Identification of a crystal with a prescribed maximum zone-centre phonon frequency without LO shift among crystals of space group I-4m2 that contain selenium

Which of 13 crystals of space group I-4m2 that contain selenium has a maximum zone-centre phonon frequency without LO shift of 256.46 cm⁻¹, to within 20.00 cm⁻¹, is determined by calculating one candidate after another with PET-MAD-S 1.6 in UPET. The following table gives the known mean atomic mass of each candidate.

| candidate | mean atomic mass (u) |
|---|---|
| GeSb2Te2Se2 | 104 |
| CdPb4Se5 | 134 |
| ZnHg4Se5 | 126 |
| Sc2GeTe2Se2 | 82 |
| Be2Hg3Se4S | 97 |
| In4Te2SeS | 103 |
| MgCd4Se5 | 87 |
| Mg3Te2Se | 68 |
| TiSeSN2 | 37 |
| MgPb4Te3Se2 | 139 |
| Zn3Te2Se | 88 |
| Zn3Be2SeS4 | 42 |
| LiIn2BiSe2 | 101 |

In earlier results for crystals of space group I-4m2 that contain selenium, the mean atomic mass and the maximum zone-centre phonon frequency without LO shift mostly change in opposite directions. This relation, limited to crystals of space group I-4m2 that contain selenium, served as a guide in the search.

1. The calculation for MgCd4Se5, chosen as the first candidate, gives 300.02 cm⁻¹.
2. A crystal with a higher mean atomic mass is required because the result lies above the target. Be2Hg3Se4S, with a mean atomic mass of 97 u, is calculated next and gives 509.66 cm⁻¹.
3. The result for Be2Hg3Se4S moved away from the target, contrary to the rule of thumb, so the mean atomic mass alone does not determine the outcome. The search is continued. As the value exceeds the target, a candidate with a higher mean atomic mass is chosen, namely MgPb4Te3Se2 (139 u), which yields 254.28 cm⁻¹.

This is within the tolerance of the target, 256.46 cm⁻¹, and this crystal is therefore identified as the one sought. The search ended after three runs.